# Setting the mean nearest-neighbour distance of Cu2ZnSnS4 (I-4) through the biaxial strain in the (001) plane

The task is set for Cu2ZnSnS4 (I-4). At which biaxial strain in the (001) plane does its mean nearest-neighbour distance come to 2.321 Å, within 0.001 Å? Calculations with PBEsol in GPAW are used to answer this. Runs are possible only at 0, +1.2, +2.4 and +3.6 %.

A first run at 0 % gives 2.306 Å. The present value is too low. The side to search is set by a known relation: stretching a crystal usually moves its atoms apart. Accordingly +1.2 % is used. It yields 2.313 Å.

By a linear estimate, about +2.6 % is needed. This is rounded to +2.4 %. There, 2.321 Å is obtained. This is within the tolerance, and the search ends.